**Adjusting the biaxial strain in the (001) plane to set the mean nearest-neighbour distance of Mn2WSn (Heusler)**

We sought the biaxial strain in the (001) plane at which Mn2WSn (Heusler) had a mean nearest-neighbour distance of 2.6646 Å, within 0.0020 Å, and answered the question with PBE in VASP 6.6.1. No settings other than 0, +1.2, +2.4 and +3.6 % could be used for the runs.

The search began at 0 %, where the value came out at 2.6382 Å.
The value obtained so far was too low. Since stretching a crystal usually moves its atoms apart, the next run used +1.2 %, which gave 2.6509 Å.
A straight line through the two most recent runs met the target at roughly +2.5 %. Since +2.4 % was the nearest available setting, it was taken next. It gave 2.6646 Å.
The result was therefore close enough to the target of 2.6646 Å, and no further runs were made.